Finding the strain along [0001] under uniaxial stress that gives CdS (P6_3mc) the mean nearest-neighbour distance we want

The question here is at which strain along [0001] under uniaxial stress the mean nearest-neighbour distance of CdS (P6_3mc) reaches 2.515 Å, within 0.001 Å. We'll answer it with Stillinger-Weber calculations in LAMMPS 22 Jul 2025. We can only run it at -1.5, -0.75, 0, +0.75 and +1.5 %, so those are the settings to pick from.

We start at 0 % and get 2.526 Å. We know that stretching a crystal usually moves its atoms apart. With the current value too high, the sensible next step is -0.75 %, and that gives 2.515 Å. That's within the tolerance of the target, so we can stop here.